### MgB2 (P6/mmm): setting the volume per atom by changing the isotropic strain

At which isotropic strain does the volume per atom of MgB2 (P6/mmm) reach 8.2 Å³, within 0.1 Å³? Calculations with PBE in the unnamed code answer this. Only the values -5.37, -1.45, 0, +1.84 and +4.79 % can be sampled in the calculations.

A first run at 0 % yields 9.6 Å³. The value so far is too high. We know that a stretched lattice has more volume per atom. The next run therefore used −1.45 %. It gave 9.2 Å³. The last two runs, joined by a straight line, point to about −5.1 %. At −5.37 %, the nearest available setting, the result is 8.2 Å³. The target is reached at −5.37 %, where the value is 8.2 Å³. This took three runs.